Finding the biaxial strain in the (0001) plane that gives In3Sb2As (P3m1) a chosen density

PBEsol calculations in VASP 6.6.1 are used to find the biaxial strain in the (0001) plane at which the density of In3Sb2As (P3m1) equals 5.530 g/cm³ to within 0.006 g/cm³. Runs are available at 0, +0.5, +1 and +1.5 % and at no other settings.

We begin at 0 % and obtain 5.646 g/cm³. The value obtained so far is too high. Since stretching a crystal usually lowers its density, the next run uses +1 %, which gives 5.570 g/cm³. The linear estimate from the last two runs is about +1.53 %. The nearest setting we can use is +1.5 %, and it gives 5.533 g/cm³. This is within the tolerance, so the search is complete.